We look for the biaxial strain in the (001) plane that brings the volume per atom of Al2InAs2N (I-4m2) to 19.027 Å³, with a tolerance of 0.020 Å³. Each run uses PBEsol in VASP. You can run the calculation only at -1, 0, +1 and +2 %.

You start at 0 % and obtain 18.965 Å³. The current value is too low. From physics we know that stretching a crystal usually gives it more volume, so +1 % is the sensible next choice. It yields 19.078 Å³. No setting reaches the target of 19.027 Å³. The neighbouring settings 0 % and +1 % give results on either side of it, but neither lies within the tolerance. The closer one is +1 %, with 19.078 Å³. A straight line between the two results crosses the target at about +0.5 %.